Among 9 crystals of two elements, the aim is to find one whose effective hole mass is 1.348 mₑ, within 0.050 mₑ. Each candidate is calculated in turn with PBE+D3 using CP2K 2026.2.

Earlier calculations give the band gap of each candidate, as listed below.

| candidate | structure | band gap (eV) |
|---|---|---|
| BaO | rock salt | 2.0 |
| SiS2 | C2 | 2.1 |
| KBr | rock salt | 4.2 |
| BiCl3 | P-31m | 2.9 |
| SO3 | R-3c | 1.6 |
| ZnS | P6_3mc | 2.1 |
| CdS | P6_3mc | 1.1 |
| AlCl3 | C2/m | 5.0 |
| Li3Bi | Fm-3m | 0.3 |

Among crystals of two elements, a larger band gap has mostly gone with a larger effective hole mass in earlier results, and the search uses this as a guide.

1. First, BaO is calculated. Its effective hole mass is 1.031 mₑ.
2. Too low, so BiCl3 is tried next, with a larger band gap of 2.9 eV. Its result is 1.338 mₑ.

This crystal is the one that was looked for, so the search ends after two runs.